## Finding the biaxial strain in the (0001) plane that gives AlGa2Sb2P (P3m1) a chosen mean nearest-neighbour distance

We want the biaxial strain in the (0001) plane that brings the mean nearest-neighbour distance of AlGa2Sb2P (P3m1) to 2.5187 Å. A deviation of up to 0.0010 Å is accepted. The runs use r2SCAN, in VASP 6.6.1. Only a fixed set of settings is allowed: 0, +0.75, +1.5 and +2.25 %.

The first run is at +2.25 %. It gives 2.5353 Å. The current value is too high. It is known that stretching a crystal usually moves its atoms apart. This points towards +1.5 %, which gives 2.5268 Å.

On a straight line through the last two results, the target lies at about +0.79 %. At +0.75 %, the nearest available setting, we get 2.5184 Å. That lies within the tolerance. The search is complete after three runs.